## Matching a chosen elastic constant C12 within crystals that contain oxygen

This search goes through 11 crystals that contain oxygen one at a time, calculating the elastic constant C12 with PBEsol+D3(BJ) in SIESTA, until one reaches 91.2 GPa within 3.0 GPa. From earlier work, the mean nearest-neighbour distance of each candidate is as follows.

```
candidate          mean nearest-neighbour distance (Å)
Ba2AgSbO6 (I4/m)                                2.1539
LuAl3O6 (R3)                                    1.8969
Cu2O (Pn-3m)                                    1.8164
CdSnO3 (R32)                                    2.1231
Al2O3 (R-3c)                                    1.8566
GeO2 (rutile)                                   1.8976
ZnSnO3 (R32)                                    2.0317
MgO (zinc blende)                               1.9828
SrO (rock salt)                                 2.5453
In2O3 (R-3c)                                    2.1358
Ca2MgO3 (P-3m1)                                 2.2643
```

For crystals that contain oxygen, earlier data show a lower elastic constant C12 mostly accompanying a larger mean nearest-neighbour distance. That trend informs which candidate comes next.

1. The calculation for Cu2O, the first candidate, gives 142.9 GPa.
2. Too high. Moving to a larger mean nearest-neighbour distance, we try CdSnO3 (2.1231 Å), which gives 157.8 GPa.
3. The rule of thumb fails for CdSnO3, whose result is further off than before. So more than mean nearest-neighbour distance is at work here. Carrying on. As the result is above the target, the next candidate should have a larger mean nearest-neighbour distance. SrO, at 2.5453 Å, comes out at 46.6 GPa.
4. Too low. Moving to a smaller mean nearest-neighbour distance, we try Ba2AgSbO6 (2.1539 Å), which gives 92.4 GPa.

This is the crystal we were looking for, so the search stops here.